Using revPBE in SIESTA, we calculate the volume per atom of one candidate after another from 13 crystals of space group Pm until one comes within 0.40 Å³ of 12.37 Å³. As a guide, the table below shows the mean atomic mass of each candidate, known beforehand.

| candidate | mean atomic mass (u) |
|---|---|
| Ni3PdGe4 | 71.6 |
| Zn2SnPb | 114.2 |
| Ni2PtIrSi4 | 77.1 |
| ZrSi4GeN8 | 27.7 |
| NiPt3Si4 | 94.5 |
| Zn2PbSb | 114.9 |
| Ni4Si3Ge | 49.0 |
| Ni2Pt2Si3Ge | 83.1 |
| Ni3Ag2PdSn2 | 92.0 |
| ZrTi2CoSi4 | 44.8 |
| CoNi2PtSi4 | 60.5 |
| NiPdPt2Si4 | 83.5 |
| Co2Pt2Si3Ge | 83.1 |

The choice is guided by earlier results for crystals of space group Pm, in which those with a higher mean atomic mass mostly have a larger volume per atom as well.

1. We start with Ni2Pt2Si3Ge. Its volume per atom is 14.50 Å³.
2. The result is above the target. We therefore move to a lower mean atomic mass and take Ni3PdGe4 (71.6 u), which gives 14.86 Å³.
3. Here the rule of thumb fails, as Ni3PdGe4 is further from the target. Since mean atomic mass is not all that counts, we proceed with the search. As the result lies above the target, the next choice is Ni4Si3Ge, with a lower mean atomic mass of 49.0 u. It gives 12.79 Å³.
4. Assuming a straight line through the last two results gives an estimated mean atomic mass of 44.4 u. Of the candidates still open, ZrTi2CoSi4, with 44.8 u, is closest. It gives 15.57 Å³.
5. With ZrTi2CoSi4 the value moved in the wrong direction, which shows that mean atomic mass does not decide everything. The search continues. As the result lies above the target, the next choice is ZrSi4GeN8, with a lower mean atomic mass of 27.7 u. It gives 12.28 Å³.

This crystal meets the requirement, and the search is complete.